### Matching a required ionisation energy within a set of films with (110) faces that contain selenium

Which of 13 films with (110) faces that contain selenium has an ionisation energy of 5.84 eV, within 0.07 eV? The ionisation energy is calculated with r2SCAN in VASP, one candidate at a time. Earlier calculations already give the mean nearest-neighbour distance of every candidate. Listed below.

\begin{tabular}{lrrr}
\hline
candidate & crystal structure & film & mean nearest-neighbour distance (Å) \\
\hline
Pb3TeSe2(110) & P2/m & 3.8 Å & 2.829 \\
BeSe(110) & zinc blende & 20.1 Å & 2.214 \\
SnSe(110) & rock salt & 12.6 Å & 2.776 \\
RhPSe(110) & P2\_13 & 8.2 Å & 2.291 \\
ZrSeS(110) & Imma & 8.0 Å & 2.531 \\
MgZnSe2(110) & I-42d & 8.2 Å & 2.436 \\
GaAgSe2(110) & I-42d & 6.3 Å & 2.413 \\
InCuSe2(110) & I-42d & 6.1 Å & 2.413 \\
GeSnSe2(110) & Cmc2\_1 & 12.5 Å & 2.609 \\
InAgSe2(110) & I-42d & 4.3 Å & 2.541 \\
CdSe(110) & zinc blende & 6.5 Å & 2.608 \\
Pb2TeSe(110) & P4mm & 6.3 Å & 2.885 \\
MgPb2Te2Se(110) & I4mm & 6.3 Å & 2.829 \\
\hline
\end{tabular}

Guide for the search: among films with (110) faces that contain selenium, the mean nearest-neighbour distance and the ionisation energy have mostly moved in opposite directions in earlier results, a larger mean nearest-neighbour distance going with a lower ionisation energy.

1. Began with Pb2TeSe(110) and got 4.61 eV.
2. Going to a smaller mean nearest-neighbour distance because the value is too low: ZrSeS(110), mean nearest-neighbour distance 2.531 Å, result 5.85 eV.

This is the crystal sought (target 5.84 eV). Search stopped after two runs.